Calculations with PBE in CP2K are used to find the strain along the line at right angles to a shortest lattice vector under uniaxial stress at which the minimum direct gap of Mo2Se3S (single layer) comes to 1.50 eV, within 0.01 eV. The available runs cover -1, 0, +1 and +2 % and nothing in between.

We start at 0 % and obtain 1.46 eV.

To see which way the value moves after a first result that is too low, we add a run at -1 % and obtain 1.50 eV.

The value meets the target of 1.50 eV within the tolerance. The search is complete after two runs.